**The lattice parameter c of Ta6In5 (P6_3/mmc) as a function of the share of Ta replaced by Hf**

The task is to find the share of Ta replaced by Hf that brings the lattice parameter c of Ta6In5 (P6_3/mmc) to 5.73 Å, within 0.02 Å. Each run is a calculation with SevenNet-0 in SevenNet. Runs are possible at 0, 25, 66.7, 75 and 100 %, and at no other setting.

At 100 %, the starting point, the value is 6.04 Å. The value from the first run is too high. That run used the outermost setting, so nothing lies further in that direction. We therefore turn to 75 %, and obtain 5.89 Å. A straight line through the two latest results suggests about 48.3 %. Since 66.7 % is the nearest setting, we run there. It gives 5.86 Å. Drawing a straight line through the last two points, we expect the target near 30.7 %. The run at 25 %, the nearest setting, gives 5.74 Å. That value falls within the tolerance, and the search stops here.